The question here is at which pressure the maximum zone-centre phonon frequency without LO shift of Si3Ge (R3m) reaches 508.81 cm⁻¹, within 1.00 cm⁻¹. I answered it with PBEsol calculations in GPAW. Keep in mind that we can run it at 0, 1, 2, 3 and 4 GPa, and at no other setting.

At 0 GPa, the first calculation gave 490.83 cm⁻¹. Next comes 2 GPa, with a result of 502.88 cm⁻¹. The reason for this choice is that the first run, at an end of the available settings, gave a value that was too low, which leaves only one side open. A linear estimate from the last two runs gives about 3.0 GPa. The next run was therefore at 3 GPa, the nearest available setting, with a result of 508.62 cm⁻¹. That meets the target within the tolerance, so there was no need to go further. In all, the search used three runs.